To find a crystal among 10 films that contain indium with a surface energy of 0.294 J/m², within 0.030 J/m², the candidates were calculated one by one with LDA, using GPAW. Before the search, the mean nearest-neighbour distance of every candidate was available from earlier work, and these values were tabulated as follows.

<table>
<tr><th>candidate</th><th>crystal structure</th><th>film</th><th>mean nearest-neighbour distance (Å)</th></tr>
<tr><td>InP(10-10)</td><td>wurtzite</td><td>3.6 Å</td><td>2.4568</td></tr>
<tr><td>InCuTe2(110)</td><td>I-42d</td><td>4.3 Å</td><td>2.5346</td></tr>
<tr><td>Sc3AlIn2N6(100)</td><td>C2/m</td><td>4.7 Å</td><td>2.0692</td></tr>
<tr><td>Sc2InN3(110)</td><td>I4/mmm</td><td>6.7 Å</td><td>2.1780</td></tr>
<tr><td>AlIn3As4(010)</td><td>Cm</td><td>8.4 Å</td><td>2.5114</td></tr>
<tr><td>Al2In2As3P(010)</td><td>Cm</td><td>4.1 Å</td><td>2.3959</td></tr>
<tr><td>InAs(11-20)</td><td>wurtzite</td><td>8.5 Å</td><td>2.5811</td></tr>
<tr><td>Ga2InAs3(100)</td><td>Imm2</td><td>6.1 Å</td><td>2.4596</td></tr>
<tr><td>InTlTe2(101)</td><td>I4/mcm</td><td>5.4 Å</td><td>2.8674</td></tr>
<tr><td>In3As2P(100)</td><td>C2</td><td>6.3 Å</td><td>2.5460</td></tr>
</table>

In selecting candidates, I relied on the trend found earlier for films that contain indium: those with a larger mean nearest-neighbour distance mostly showed a lower surface energy.

First, Sc3AlIn2N6(100) was calculated, with a result of 2.278 J/m². The result was too high. A candidate with a larger mean nearest-neighbour distance was therefore chosen, InTlTe2(101) at 2.8674 Å, and it gave 0.286 J/m². With this result the crystal being looked for had been found, after two runs.